### Candidates for a target density among crystals that contain sodium

This section searches 8 crystals that contain sodium for one with a density of 4.67 g/cm³ to within 0.20 g/cm³, calculating the density of each candidate in turn with CHGNet 0.3.0 in the chgnet package. The following table gives the mean atomic mass, known beforehand, for every candidate.

| candidate | mean atomic mass (u) |
|---|---|
| NaCrSeS (R3m) | 46.5 |
| Na2FeCoF6 (C2/m) | 27.5 |
| KNaH2 (P4/mmm) | 16.0 |
| BaNaNbBiO6 (F-43m) | 55.8 |
| Na2VOsO6 (R-3) | 38.3 |
| NaS (P6_3/mmc) | 27.5 |
| NaTiBrN (R3m) | 41.2 |
| Na3Y3Se5S (Cm) | 63.6 |

Among crystals that contain sodium, a higher mean atomic mass mostly goes with a higher density, according to earlier results. The choice of the next candidate follows this trend.

Starting with NaS gives 1.98 g/cm³. Too low. Moving to a higher mean atomic mass, BaNaNbBiO6 (55.8 u) is calculated next and gives 6.06 g/cm³. A straight line through the previous two results gives a mean atomic mass of about 46.2 u for the target. Next is NaCrSeS (46.5 u), the nearest remaining, with 3.92 g/cm³. Search ended without a match. From the results obtained and the search rule, the wanted crystal should have a mean atomic mass between 46.5 u and 55.8 u. No untried candidate falls in this interval. Closest result: NaCrSeS, with 3.92 g/cm³.